We are looking among 15 crystals that contain tin for one with a band gap of 2.02 eV, to within 0.10 eV. Each candidate is calculated separately with PBEsol in GPAW 26.7.0. Before these calculations, all structures had been relaxed with r2SCAN.

Below is the mean atomic mass of each candidate, known before the search starts.

| candidate | mean atomic mass (u) |
|---|---|
| SnPb (CsCl type) | 162.95 |
| HfSnO4 (Pmma) | 60.20 |
| Si7Sn (Amm2) | 39.41 |
| Zn3SnTe4 (P4/mmm) | 103.16 |
| In2CdSnAsP3 (Cm) | 78.58 |
| Si4GeSnN8 (Pm) | 29.70 |
| GeSn (zinc blende) | 95.67 |
| Hf3SnO8 (P-1) | 65.18 |
| SnO2 (P6_422) | 50.24 |
| Sn2Bi2O7 (Fd-3m) | 69.76 |
| Si5GeSn2 (Cmm2) | 56.31 |
| Si2GeSnO8 (P3m1) | 31.29 |
| Sn3Pb (I-42d) | 140.83 |
| MgSnB2O6 (R-3) | 26.06 |
| Si5Ge5Sn2 (P3m1) | 61.75 |

For crystals that contain tin, earlier results show a band gap that is mostly smaller where the mean atomic mass is higher. We let this guide which candidate to try.

1. First up is Zn3SnTe4, with a result of 0.00 eV.
2. That is too low, so next we take a crystal with a lower mean atomic mass: SnO2, whose mean atomic mass is 50.24 u. It gives 1.96 eV.

That is close enough to 2.02 eV, and this crystal is the one we were after.